Our goal here: a lattice parameter a of 4.0249 Å for ZnPbSe2 (P-6m2), within 0.0030 Å, by choosing the right pressure. All runs are done with rev-vdW-DF2 in VASP. The available settings are 0, 0.5, 1, 1.5 and 2 GPa. Nothing in between can be computed.

At 2 GPa, our first calculation gives 3.9913 Å. A value that is too low has to be corrected, and because pressure usually shortens the lattice parameters, the correction means going to 1 GPa. That run gives 4.0234 Å. This is within the tolerance of the target, so the search stops here.